**Which of the crystals that contain zinc has the wanted shear modulus**

Calculations in SevenNet with SevenNet-l3i5 give the shear modulus of one candidate at a time. The search covers 9 crystals that contain zinc. The target is 19 GPa, within 2 GPa.

Below is the formation energy of each candidate, taken from earlier calculations.

| candidate | formation energy (eV/atom) |
|---|---|
| Mg3ZnF8 (Immm) | -3.2676 |
| ZnIn2O4 (spinel) | -1.5199 |
| Zn5Te2Se2S (R3m) | -0.5990 |
| MgZn3Se4 (P3m1) | -0.8379 |
| MgZnPt (Imma) | -0.6695 |
| Zn7HgS8 (Pm) | -0.7114 |
| TiZn2SiO6 (P4/mmm) | -1.8319 |
| ZnHgTeSe (P3m1) | -0.3607 |
| ZnHgSeS (R3m) | -0.4373 |

Earlier results for crystals that contain zinc show a trend. Those with a higher formation energy mostly have a lower shear modulus. This guides the choice.

The first candidate is MgZnPt. Its shear modulus comes out at 36 GPa. The value is above the target. Next is ZnHgTeSe, with a higher formation energy of -0.3607 eV/atom. It gives 14 GPa. A straight line through the last two results puts the target at a formation energy of about -0.4309 eV/atom. Of those left, ZnHgSeS comes nearest, at -0.4373 eV/atom. It gives 16 GPa. This falls short. A lower formation energy should help, so Zn5Te2Se2S is tried. Its formation energy is -0.5990 eV/atom, its result 19 GPa. It meets the tolerance. This crystal is the answer, found after four runs.